### Which of the crystals of two elements comes closest to a target shear modulus?

We look for a crystal with a shear modulus of 55.43 GPa, give or take 1.00 GPa, among 11 crystals of two elements. The calculations use SCAN in GPAW and are done for one candidate at a time.

Before the search, we gather the mean nearest-neighbour distance of each candidate from earlier calculations into a table.

<table>
<tr><th>candidate</th><th>structure</th><th>mean nearest-neighbour distance (Å)</th></tr>
<tr><td>LiF</td><td>rock salt</td><td>2.0059</td></tr>
<tr><td>LiI</td><td>rock salt</td><td>3.0105</td></tr>
<tr><td>SiC</td><td>zinc blende</td><td>1.8884</td></tr>
<tr><td>LiCl</td><td>rock salt</td><td>2.5557</td></tr>
<tr><td>GeTe</td><td>rock salt</td><td>2.9634</td></tr>
<tr><td>GaP</td><td>wurtzite</td><td>2.3686</td></tr>
<tr><td>LiH</td><td>rock salt</td><td>2.0088</td></tr>
<tr><td>GeSe</td><td>rock salt</td><td>2.8014</td></tr>
<tr><td>InP</td><td>wurtzite</td><td>2.5463</td></tr>
<tr><td>GaAs</td><td>rock salt</td><td>2.6607</td></tr>
<tr><td>GeS</td><td>rock salt</td><td>2.6921</td></tr>
</table>

We can be guided by a trend seen before in crystals of two elements: those with a larger mean nearest-neighbour distance mostly have a lower shear modulus. We start with LiCl. The calculation gives 25.14 GPa. Too low. We therefore choose InP, whose mean nearest-neighbour distance is smaller (2.5463 Å), and find 35.08 GPa. Since the value is too low, we look for a smaller mean nearest-neighbour distance. GaP, at 2.3686 Å, gives 55.30 GPa. Since this crystal meets the target, the search is finished after three runs.